The strain along [001] under uniaxial stress that gives CoNiBi2O6 (P4mm) a chosen transverse strain

This entry records a search for the strain along [001] under uniaxial stress at which CoNiBi2O6 (P4mm) attains a transverse strain of 0.329 % to within 0.040 %, using rev-vdW-DF2 in VASP. For this question the available runs cover -2, -1, +1 and +2 % only.

A first calculation at +2 % returns -0.409 %. The value so far is too low, and since a crystal that is stretched in one direction usually shrinks across it, the next setting to try is -1 %, which gives 0.208 %. A straight line through the last two runs reaches the target at about -1.6 %. The nearest available setting is -2 %, which gives 0.431 %. No available setting reaches the target of 0.329 % within the tolerance. It falls between the results of the neighbours -2 % and -1 %, of which -2 %, with 0.431 %, is the closer. Joining the two results with a straight line puts the target at approximately -1.5 %.